For Sr2RuS2O2 (Imm2), I look for the strain along [001] under uniaxial stress that brings the volume per atom to 18.88 Å³, with a tolerance of 0.01 Å³. Each run is a PBE calculation in CP2K 2026.2. The settings at which I am able to carry out runs are 0, +0.5, +1 and +1.5 %.

At 0 % the calculation gives 18.77 Å³. My result is too low at this point. Since stretching a crystal usually gives it more volume, the next setting should be +0.5 %. It gives 18.82 Å³. Fitting a straight line through the two latest runs, I estimate +1.10 %. At +1 %, the closest setting available, the value is 18.88 Å³. With 18.88 Å³ at +1 %, the target of 18.88 Å³ is met after three runs.

Here, in the order in which I made them, are all the runs discussed so far.

\begin{tabular}{lr}
\hline
strain (\%) & volume per atom (Å³) \\
\hline
0 & 18.77 \\
0.5 & 18.82 \\
1 & 18.88 \\
\hline
\end{tabular}